# Finding the biaxial strain in the (110) plane that gives Ba2Zr6BCl17 (I4/m) a chosen density

The question here is which biaxial strain in the (110) plane brings the density of Ba2Zr6BCl17 (I4/m) to 3.53 g/cm³, with a tolerance of 0.01 g/cm³. The runs were done with PET-MAD-S 1.6 in UPET 0.3.1. Keep in mind that runs can be done only at -2.4, -1.2, 0, +1.2 and +2.4 %.

We start at 0 % and obtain 3.51 g/cm³. The value so far is too low. Since stretching a crystal usually lowers its density, the next run uses -2.4 %, which gives 3.64 g/cm³. The target lies between the results at -2.4 % and 0 %, so we try -1.2 %, which lies between them. It gives 3.57 g/cm³. Neither -1.2 % nor 0 % gives a result within the tolerance, although the target of 3.53 g/cm³ lies between them and no setting lies between the two. Of these, 0 % is closest, with 3.51 g/cm³. Drawing a straight line between the two results, the target would be reached at about -0.4 %.